## Finding a wanted elastic constant C12 among crystals of space group R-3

Which of 12 crystals of space group R-3 has an elastic constant C12 of 128.4 GPa, to within 2.0 GPa? We calculate the elastic constant C12 one candidate at a time with rigid-ion Morse in LAMMPS 22 Jul 2025.

Earlier calculations give the volume per atom for every candidate, as listed here.

| candidate | volume per atom (Å³) |
|---|---|
| Sc4Zr2TiO12 | 11.68 |
| CaSnO3 | 13.37 |
| ScAlO3 | 10.03 |
| Sc4ZrTi2O12 | 11.41 |
| MgGeO3 | 9.93 |
| Sc2O3 | 12.37 |
| Zn2SiSnO6 | 10.31 |
| MgSiO3 | 9.26 |
| MgTiO3 | 10.57 |
| ZrZnO3 | 11.72 |
| ZnSiO3 | 9.07 |
| MgSnO3 | 11.45 |

For crystals of space group R-3, earlier results suggest that as the volume per atom rises, the elastic constant C12 tends to fall. That helps in choosing which candidate to try. The first candidate is MgSnO3, and its elastic constant C12 comes out as 115.7 GPa. That falls short. A crystal with a smaller volume per atom is next, namely MgTiO3 at 10.57 Å³, giving 127.8 GPa. So this is the crystal that matches the target of 128.4 GPa, and the search ends.